For Al6GaN7 (R3m), the biaxial strain in the (0001) plane is varied until the band gap is 2.77 eV within 0.01 eV. Each run is a PBE calculation in CP2K 2026.2. Before these runs, all structures were relaxed using PBEsol. Possible settings: -1, -0.5, 0, +0.5 and +1 % only.

First run at 0 % gives 2.85 eV.

The value is above the target. A single run says nothing about direction, so −1 % is tried as well and gives 2.77 eV.

Close enough to 2.77 eV, and the search stops here.